Effective electron mass as a selection criterion for crystals of three elements

This section describes a search among 8 crystals of three elements for one whose effective electron mass equals 0.311 mₑ, within 0.030 mₑ. Each candidate is calculated individually with LDA in CP2K. The atomic positions and cell parameters were fixed at the result of a preceding relaxation with rVV10. The table below lists the previously calculated band gap for each of the candidates.

```
candidate  structure  band gap (eV)
ZnSn3O4         P4mm           1.25
H3CCl         P2_1/c           5.13
AlBN2           Amm2           2.67
H3CF          P2_1/c           7.09
SnPb5O6           Pm           0.75
AlB3N4          Amm2           2.42
Sn2SeS          Amm2           0.33
MgSn3O4         P4mm           1.26
```

Among crystals of three elements, a larger band gap has mostly been found together with a larger effective electron mass in earlier results, and the search is directed accordingly.

1. For AlBN2, the first crystal considered, the calculation gives 0.482 mₑ.
2. The target has been exceeded, which calls for a smaller band gap. The next candidate is MgSn3O4, with 1.26 eV, and the result is 0.500 mₑ.
3. For MgSn3O4, the value departs from the target rather than approaching it. This indicates that other factors besides the band gap play a role. The search goes on. Being above the target, this result points to a crystal with a smaller band gap. Sn2SeS, whose band gap is 0.33 eV, gives 0.203 mₑ.
4. The straight line through the two latest results reaches the target at a band gap near 0.67 eV. SnPb5O6, whose band gap of 0.75 eV is the closest among those left, gives 0.293 mₑ.

This crystal meets the criterion, and no further candidates need to be examined.